The question here is which share of N replaced by C sets the volume per atom of TaMoN2 (Pmm2) to 10.26 Å³, within 0.02 Å³, and we answer it with HSE06 calculations in the unnamed code. The available settings are 0, 16.7, 66.7, 83.3 and 100 %, and no others.

We start at 100 % and obtain 10.75 Å³.

A first result above the target at the outermost setting leaves only one direction open. The search therefore turns to 66.7 % and finds 10.53 Å³.

The last two runs, joined by a straight line, point to about 26 %. At 16.7 %, the nearest available setting, the result is 10.33 Å³.

This moves toward the target without reaching it, so the next run lies further on, at 0 %. It gives 10.27 Å³.

With this value inside the tolerance, no further run is needed.